The target is a volume per atom of 10.177 Å³ for MoC (WC type), within 0.020 Å³, and the setting to find is the biaxial strain in the (0001) plane. The runs used PBEsol in ABINIT. We can only run the calculations at -0.75, 0, +0.75 and +1.5 %.

I started at +0.75 %, which gives 10.294 Å³. The value so far is too high. Since stretching a crystal usually gives it more volume, the next run was −0.75 %, which gave 10.049 Å³. The last two runs give a linear estimate of about +0.03 %. The next run is at 0 %, the nearest setting, and gives 10.172 Å³. That is close enough to 10.177 Å³, so no further runs are needed.